## VMoTe4 (P-6m2): strain normal to the plane against biaxial strain in the (0001) plane

The task is to find the biaxial strain in the (0001) plane for which the strain normal to the plane of VMoTe4 (P-6m2) equals 0.619 %, allowing 0.100 %. Runs are done with rev-vdW-DF2 in VASP. The available settings are -1.5, -0.75, +0.75 and +1.5 %. No runs are possible between or beyond them.

The first calculation, at -1.5 %, comes out at 1.236 %. As the value is too high and a crystal that is stretched in a plane usually gets thinner across it, the search moves to -0.75 %. This gives 0.625 %. Inside the tolerance, so search finished. Total: two runs.